Among 10 crystals of space group R3m, one with a band gap of 0.5 eV, within 0.1 eV, is sought. Candidates are calculated one at a time with PBE+U in Quantum ESPRESSO. The structures used here had earlier been relaxed with PBEsol.

Each candidate comes with a known mean atomic mass:

| candidate | mean atomic mass (u) |
|---|---|
| LiCoSeO | 40 |
| ScZn3InO6 | 41 |
| InGaZnO4 | 45 |
| BaSrTi2O6 | 42 |
| LiSbSeO | 56 |
| ScZnAlO4 | 29 |
| CuSbSeO | 70 |
| Zn3AlInO6 | 39 |
| NaSbSeO | 60 |
| BaTiO3 | 47 |

For crystals of space group R3m, earlier results show that the band gap is mostly smaller when the mean atomic mass is higher, so the next candidate is chosen with that in mind.

First up is InGaZnO4, with a result of 1.7 eV. Too high, so the search moves to a higher mean atomic mass. LiSbSeO, at 56 u, gives 1.3 eV. That lies above the target. Choosing a higher mean atomic mass leads to CuSbSeO, at 70 u, which gives 0.5 eV. This crystal meets the target within the tolerance, which ends the search.